I looked for the pressure that brings the lattice parameter a of Sr2TiSnO6 (P4/mmm) to 5.563 Å, within 0.004 Å, using r2SCAN in VASP 6.6.1. For reference, the setup only allows runs at 0, 2, 4 and 8 GPa.

At 0 GPa, the first calculation comes out at 5.638 Å. As the value is too high and pressure usually shortens the lattice parameters, the search shifts to 2 GPa. That run gave 5.618 Å.

From the last two runs, a linear estimate gives about 7.5 GPa. The next run is at 8 GPa, the closest setting available, and it gives 5.562 Å. Good enough, as it's inside the tolerance, and the search ends there.